We searched for the thickness of a hydrogen-capped film with (110) faces that brought the band gap of SiSn (zinc blende) to 2.024 eV, within 0.030 eV, using HSE06@PBE calculations performed with GPAW 26.7.0. Structural relaxation had been carried out beforehand with PBEsol, and those structures were used without change. The grid of settings comprised 6.4, 8.5, 10.6 and 12.7 Å only.

At 12.7 Å, the initial calculation yielded 1.511 eV.

The starting run was made at the end of the available range, and its value was too low. Only settings on one side were left, and 10.6 Å was tried next. It gave 1.610 eV.

The target had not yet been reached, although the last step went the right way, so the next run was made at 6.4 Å, with the result 2.039 eV.

The value was within the tolerance, and the search was complete after three runs.